KScHf2O6 (Amm2): reaching a target lattice parameter b by varying the pressure

At which pressure does the lattice parameter b of KScHf2O6 (Amm2) reach 5.526 Å, within 0.007 Å? We answer this with calculations using PET-MAD-S 1.6 in UPET 0.3.1. Settings in between cannot be run. The allowed settings are 0, 5, 10 and 15 GPa.

At 0 GPa, the first run gives 5.663 Å. Our value is too high. It is known that pressure usually shortens the lattice parameters. This points to 5 GPa as the next setting. With 5 GPa, the value is 5.611 Å.

A linear estimate from the last two runs points to about 13.2 GPa. We take the nearest setting, 15 GPa. The result is 5.528 Å. The tolerance is met. The search took three runs in total.